**Selecting one of the crystals of space group R-3m by its minimum optical phonon frequency**

The problem is to find which of 8 crystals of space group R-3m has a minimum optical phonon frequency of 103.90 cm⁻¹, within 3.00 cm⁻¹. The minimum optical phonon frequency is calculated with PBEsol in Quantum ESPRESSO, for one candidate at a time. We begin from the values of volume per atom found in earlier calculations, which are given for each candidate in the table.

| candidate | volume per atom (Å³) |
|---|---|
| Ba2SO | 25.851 |
| RbScO2 | 14.335 |
| Li5NCl2 | 13.308 |
| NaTlO2 | 13.487 |
| RbYO2 | 16.706 |
| Y2ScAlN4 | 12.000 |
| Na2ClF | 17.042 |
| RbLaO2 | 19.315 |

The choice is guided by a tendency seen in earlier results for crystals of space group R-3m: a larger volume per atom mostly goes with a lower minimum optical phonon frequency.

We begin with Ba2SO, for which the calculation gives 66.33 cm⁻¹.

Since the value is too low, the next candidate should have a smaller volume per atom. We choose RbLaO2 (19.315 Å³), which gives 61.64 cm⁻¹.

The result for RbLaO2 has moved away from the target, contrary to the rule of thumb. Evidently the volume per atom is not all that determines the outcome. The search continues. Since the value is too low, the next candidate should have a smaller volume per atom. We choose Y2ScAlN4 (12.000 Å³), which gives 104.03 cm⁻¹.

The result matches the target of 103.90 cm⁻¹ within the tolerance, so this is the crystal we were looking for.